Finding a crystal with a wanted volume per atom among crystals that contain zirconium

The question is which of 15 crystals that contain zirconium reaches a volume per atom of 12.0 Å³, with a tolerance of 0.5 Å³. r2SCAN+rVV10 calculations in the unnamed plane-wave code test one candidate at a time. The table gives the mean atomic mass, already known, for every candidate.

```
candidate	mean atomic mass (u)
ZrSiGe (F222)	64.0
ZrPtGe2 (P4/nmm)	107.9
Zr3TiNi4Ge4 (P-43m)	70.6
ZrTaF6 (Fm-3m)	48.3
ZrSnPb2O6 (Fm-3m)	72.0
ZrHf2TiS8 (P2/m)	62.7
Sr3Zr2O7 (I4/mmm)	46.4
ZrMoSe4 (P-6m2)	83.8
ZrO2 (P2_1/c)	41.1
ZrWSe4 (P3m1)	98.5
ZrNiSi4 (R-3m)	43.7
Sr2ZrHfO6 (Fm-3m)	54.1
ZrTi3O8 (C222)	30.2
ZrMo3N4 (P-6m2)	54.4
ZrNb2CN2 (Imm2)	52.8
```

Among crystals that contain zirconium, a higher mean atomic mass mostly goes with a larger volume per atom, according to earlier results. The choice of candidate follows this.

The search starts with Zr3TiNi4Ge4, which gives 16.1 Å³. Since the value is too high, ZrTaF6 follows, with its lower mean atomic mass of 48.3 u. The result is 17.7 Å³. The result for ZrTaF6 moved away from the target, against the rule of thumb, so mean atomic mass is not all that counts. The search goes on. Since the value is too high, ZrTi3O8 follows, with its lower mean atomic mass of 30.2 u. The result is 12.1 Å³. Its result matches the target of 12.0 Å³ within the tolerance, and the search stops after three runs.